### Finding the biaxial strain in the (100) plane that gives HfTiNb2Si4 (Pm) a chosen mean nearest-neighbour distance

At which biaxial strain in the (100) plane does the mean nearest-neighbour distance of HfTiNb2Si4 (Pm) reach 2.5004 Å, within 0.0010 Å? Calculations with PBEsol in VASP 6.6.1 answer this. Calculations are available only at -1.5, -0.75, 0, +0.75 and +1.5 %.

A first run at -0.75 % yields 2.4946 Å. The value so far is too low. Since stretching a crystal usually moves its atoms apart, the next setting is 0 %, which gives 2.5006 Å. That lies close enough to the target of 2.5004 Å, and the search stops here.